Mean nearest-neighbour distance of ZnSnO3 (R3c) as a function of biaxial strain in the (11-20) plane

The workflow varies the biaxial strain in the (11-20) plane for ZnSnO3 (R3c). It stops when the calculated mean nearest-neighbour distance is within 0.001 Å of 2.010 Å. All runs use PBEsol in the unnamed code. Calculations are restricted to the settings 0, +1, +2 and +3 %.

The first run is at 0 %. It gives 2.004 Å. The current value is too low. It is known that stretching a crystal usually moves its atoms apart. The search therefore moves to +2 %, which gives 2.010 Å. The result matches the target of 2.010 Å within the tolerance. No further runs are needed.